Which of 8 crystals of space group P-31m has a mean nearest-neighbour distance of 2.746 Å, within 0.030 Å? We answer this by calculating candidates one by one with PBEsol in the unnamed plane-wave code. The mean atomic mass of each candidate is already known and is listed below.

```
candidate   mean atomic mass (u)
Ag2Pd7                     106.7
Nb6CN2                      66.4
CoAs2O6                     33.9
Y6O                         78.5
MgPb2Br6                   102.0
BaRu2O6                     48.4
Nb2C                        65.9
Li3AlGa2O6                  23.6
```

Earlier results for crystals of space group P-31m show that those with a higher mean atomic mass mostly have a larger mean nearest-neighbour distance. This guides the choice of the next candidate. The search opens with Nb2C, whose mean nearest-neighbour distance is 2.172 Å. That falls short, so a crystal with a higher mean atomic mass is next. For Ag2Pd7, with a mean atomic mass of 106.7 u, we find 2.746 Å. With 2.746 Å, Ag2Pd7 reaches the target of 2.746 Å, and we stop after two runs.